Finding the biaxial strain in the (0001) plane that gives LiAlO2 (R-3m) a chosen mean nearest-neighbour distance

Using PET-MAD-S 1.6 in UPET, we look for the biaxial strain in the (0001) plane at which LiAlO2 (R-3m) has a mean nearest-neighbour distance of 1.9799 Å, give or take 0.0030 Å. Only the settings -2.4, -1.2, 0, +1.2 and +2.4 % can be used for runs.

A first run at 0 % yields 1.9538 Å. The next run uses +2.4 %. It was chosen because the value so far is too low and because stretching a crystal usually moves its atoms apart. The result is 1.9817 Å. This meets the target within the tolerance, and the search is complete after two runs.